## Tuning the volume per atom of ZnCdSe2 (P6_3mc) by biaxial strain in the (0001) plane

For ZnCdSe2 (P6_3mc), the biaxial strain in the (0001) plane is sought at which the volume per atom equals 27.7 Å³ to within 0.1 Å³. The runs use PET-OMat-S in UPET 0.3.1. Calculations can be done at -3, -1.5, 0, +1.5 and +3 % and at no other setting.

The search begins at 0 %, with a result of 26.7 Å³. It is known that stretching a crystal usually gives it more volume. With the current value too low, the search continues at +1.5 %, which yields 27.2 Å³.

A linear estimate from the last two runs puts the target at about +3.0 %. The nearest available setting, +3 %, gives 27.8 Å³. This agrees with 27.7 Å³ to within the tolerance, and the search is complete.